## Which of the films with (100) faces reaches a target work function

We search 13 films with (100) faces for one with a work function of 4.66 eV within 0.03 eV, calculating the work function with PBE in CP2K 2026.2 for one candidate at a time. The following table gives the mean nearest-neighbour distance of each candidate as obtained in earlier calculations.

```
candidate        crystal structure                     film  mean nearest-neighbour distance (Å)
TaV(100)                      Cmmm                    9.6 Å                                2.625
HfTiNi2Si4(100)                  –   8 Å, Hf at the surface                                2.413
NiRuGe2(100)                  P2_1                    9.4 Å                                2.440
CoNiSiGe(100)                 P2_1                    4.5 Å                                2.360
CoPdSi2(100)                  P2_1                    9.2 Å                                2.378
AlNi4Si3(100)                    –  10 Å, Al at the surface                                2.292
RuO2(100)                   rutile                    4.5 Å                                1.910
ZrSiS(100)                  P4/nmm                    5.3 Å                                2.555
CdPtPb(100)                 P4/nmm                   14.2 Å                                2.786
LaPdRuSn2(100)               I-4m2                    4.5 Å                                2.646
CoSbS(100)                  Pmn2_1                    7.3 Å                                2.259
RuAs2(100)                    Pnnm                   11.0 Å                                2.429
TiIrSi2(100)                Pmn2_1                    7.9 Å                                2.451
```

We rely on earlier results for films with (100) faces, in which a larger mean nearest-neighbour distance mostly accompanies a smaller work function, to select among the candidates.

We start with CdPtPb(100), whose work function comes out at 3.99 eV.

Being below the target, this points to a crystal with a smaller mean nearest-neighbour distance, and NiRuGe2(100), at 2.440 Å, yields 4.49 eV.

The straight line through the last two results meets the target at a mean nearest-neighbour distance of about 2.322 Å, so AlNi4Si3(100), with 2.292 Å, comes next. It gives 4.20 eV.

With AlNi4Si3(100), the result moves the wrong way, against the rule of thumb. This means mean nearest-neighbour distance does not account for everything, and we go on with the search. To bring the value up, we select RuO2(100), whose mean nearest-neighbour distance of 1.910 Å is smaller, and obtain 5.50 eV.

The last two results place the target at a mean nearest-neighbour distance of about 2.157 Å on a straight line. Nearest among the remaining crystals is CoSbS(100) (2.259 Å), which gave 4.67 eV.

This crystal is the one sought, and the search ends.